# Finding the thickness of a film with (10-10) faces that gives CdSe (wurtzite) a chosen minimum direct gap

For CdSe (wurtzite) I look for the thickness of a film with (10-10) faces at which the minimum direct gap comes to 0.929 eV, within 0.020 eV, using PBEsol calculations in the unnamed plane-wave code. For this question I work with the settings 7.4, 11.2, 14.9 and 18.6 Å only, because those are the ones at which a run can be done.

My first calculation is at 11.2 Å. It gives 1.138 eV. So far the result is too high, but one point alone does not show the direction. At 7.4 Å I obtain 1.321 eV.

That moved away from the target. The next run is therefore at 14.9 Å, on the other side, and gives 1.010 eV. The last step went the right way but not far enough, so I go on to 18.6 Å. This gives 0.922 eV. That meets the target 0.929 eV within the tolerance, and I stop.